## Finding the right strain along [0001] under uniaxial stress for a chosen band gap in Zn3CdS4 (P3m1)

At which strain along [0001] under uniaxial stress does the band gap of Zn3CdS4 (P3m1) reach 1.431 eV, within 0.008 eV? Calculations with PBE in the unnamed code can answer this. Runs were possible at a fixed set of settings only. These were 0, +0.8, +1.6 and +2.4 %.

The first run is at 0 %. It gives 1.526 eV. With +0.8 %, the value is 1.477 eV. This setting comes next because the first run, at one end of the range, gave a value that was too high. Only one side was left to try.

A linear estimate from the last two results points to about +1.55 %. We run the closest setting, +1.6 %, and get 1.426 eV. This is close enough to the target of 1.431 eV. The search stops after three runs.

All of these runs are collected in the table below. They appear in the order they were made.

<table>
<tr><th>strain (%)</th><th>band gap (eV)</th></tr>
<tr><td>0</td><td>1.526</td></tr>
<tr><td>0.8</td><td>1.477</td></tr>
<tr><td>1.6</td><td>1.426</td></tr>
</table>